We look for the thickness of a film with (11-20) faces that gives AlBPN (R3m) a mean nearest-neighbour distance of 1.721 Å, within 0.002 Å, using PET-MAD-S 1.6 calculations in UPET. Runs can only be set up at the following settings: 4.7, 6.3, 7.9 and 9.5 Å.

We start at 6.3 Å and obtain 1.697 Å. This is too low, and a single run does not show which way to go, so a second run is made at 7.9 Å. It gives 1.713 Å. Further along the same way, at 9.5 Å, the result is 1.722 Å. That is close enough to 1.721 Å to lie within the tolerance, so the search stops after three runs.